The search determines the pressure at which the volume per atom of Rb2Sn2I3Cl3 (Pmmm) reaches 38.51 Å³ to within 0.20 Å³, using PET-OMat-S calculations in UPET 0.3.1. The computed data cover only the settings 0, 0.5, 1 and 2 GPa.

Run one, at 0 GPa, gives 42.33 Å³. The result is too high, and because pressure lowers the volume per atom, the correction points toward 1 GPa. The run there gives 40.25 Å³.

A straight line through the last two runs reaches the target at about 1.84 GPa, and the nearest available setting, 2 GPa, gives 38.58 Å³. The target of 38.51 Å³ is thus met within the tolerance.